**Setting the in-plane stress of GaCuSeS (P3m1) by adjusting the biaxial strain in the (11-20) plane**

Here I determine the biaxial strain in the (11-20) plane at which GaCuSeS (P3m1) reaches an in-plane stress of -0.95 GPa, within 0.10 GPa, by calculation with PBE in GPAW. I can only carry out calculations at -1, -0.5, +0.5 and +1 % and at no other setting.

Starting at +1 %, I get 0.97 GPa. +0.5 % is the next setting I try, because the value is too high and more stretching needs more tensile stress. It yields 0.49 GPa. The straight line through the last two runs crosses the target at about -1.00 %. I therefore calculate at -1 %, the nearest setting, which yields -0.95 GPa. This is within the tolerance, so the search ends here after three runs.